Target for this search: a band gap of 0.925 eV, within 0.090 eV, among 11 crystals that contain antimony. The candidates are calculated one by one with r2SCAN in VASP 6.6.1. The crystal structures were relaxed beforehand with PBE.

As a guide, the mean atomic mass of each candidate is tabulated below.

| candidate | structure | mean atomic mass (u) |
|---|---|---|
| B2SbAs | P-4m2 | 54.6 |
| Ga3InSb2As2 | R3m | 89.7 |
| Ni6PbSb | P4/mmm | 85.1 |
| TiSbTe2Se2 | Pm | 97.1 |
| Al4B4Sb5As3 | P3m1 | 61.5 |
| Ca2SbPO6 | Fm-3m | 32.9 |
| Al4In4Sb4As3P | R3m | 81.9 |
| Ga3InSbP3 | Pmm2 | 67.3 |
| YSbO4 | P2/c | 45.8 |
| Al4In4Sb4AsP3 | R3m | 76.4 |
| Os2BSb | P2_1 | 128.3 |

The choice is guided by a trend seen in earlier results for crystals that contain antimony: where the mean atomic mass is higher, the band gap is mostly smaller.

For YSbO4, the first candidate, the calculation gave 3.075 eV. The result exceeds the target. The next candidate is therefore TiSbTe2Se2, whose mean atomic mass is higher at 97.1 u. Its result was 0.000 eV. Drawing a straight line through the previous two results pointed to a mean atomic mass of about 81.7 u. Among those left, Al4In4Sb4As3P (81.9 u) was closest. Its result was 0.287 eV. The straight line through the two latest results met the target at a mean atomic mass of about 48.1 u, and B2SbAs, at 54.6 u, was the nearest candidate left. It gave 0.970 eV. The result matches the target of 0.925 eV, so this is the crystal that was looked for. The search took four runs.